**Search among crystals that contain lutetium for a target effective electron mass**

The target is an effective electron mass of 0.55 mₑ, within 0.04 mₑ. The candidates are 11 crystals that contain lutetium. Each run uses PBE in GPAW 26.7.0 on one candidate. Atomic positions and cells were relaxed beforehand with PBEsol.

Previous calculations provide the band gap of all candidates. The table below lists them.

| candidate | structure | band gap (eV) |
|---|---|---|
| Lu2AsN | P3m1 | 0.89 |
| La2LuYO6 | P3m1 | 4.09 |
| LuY3Si6N8O6 | Cm | 2.83 |
| Lu2ScTaO7 | Ama2 | 3.38 |
| LaLuAl2O6 | I-42m | 3.90 |
| LuAl2GaO6 | Cm | 3.34 |
| LuGaO3 | R3c | 3.49 |
| Lu2Hf2O7 | Fd-3m | 2.53 |
| LaLuO3 | P3m1 | 4.12 |
| Lu2AlGaO6 | C2/m | 3.57 |
| LuGa2InO6 | Cm | 1.99 |

Within crystals that contain lutetium, the effective electron mass is mostly larger where the band gap is larger. This rule from earlier results directs the search. The search starts with LuGa2InO6. The result is 0.25 mₑ. This is below the target. The next crystal is LuY3Si6N8O6, whose band gap of 2.83 eV is larger. It gives 0.63 mₑ. The last two results define a straight line. It reaches the target at a band gap of about 2.65 eV. Lu2Hf2O7 is nearest among those left, at 2.53 eV, and it gives 0.53 mₑ. The tolerance is met. The search ends after three runs.